The question is which of 11 crystals that contain selenium has an effective electron mass of 0.46 mₑ, within 0.02 mₑ. The effective electron mass is calculated for one candidate at a time with r2SCAN+D3(BJ) in VASP.

Earlier calculations provide the minimum direct gap for every candidate. These values are given in the following table.

```
candidate    structure  minimum direct gap (eV)
LaCuSeO         P4/nmm                    1.854
WTeSe           P6_3mc                    1.395
In4Se3S             Cm                    0.930
BiSb3Te2Se4         Pm                    0.676
Ga3In3Se4S2         Cm                    1.174
BiSbSe3            R3m                    0.380
Mo2SeS3             Pm                    1.670
Bi3SbTe4Se2         Pm                    0.444
WSe3            P4/ncc                    0.598
MoTeSe           P-6m2                    0.550
In4TeSeS2           Cm                    1.004
```

For crystals that contain selenium, the effective electron mass is mostly larger where the minimum direct gap is larger, according to earlier results. This relation informs the selection.

The first candidate is In4TeSeS2, with a calculated effective electron mass of 0.16 mₑ.

This is below the target, so a crystal with a larger minimum direct gap is taken next. The choice is Mo2SeS3, whose minimum direct gap is 1.670 eV, and it gives 0.68 mₑ.

A linear estimate through the last two points indicates a minimum direct gap of about 1.388 eV for the target. The remaining candidate nearest to this is WTeSe, at 1.395 eV, which gives 0.47 mₑ.

This crystal is therefore the one sought, and the search ends here.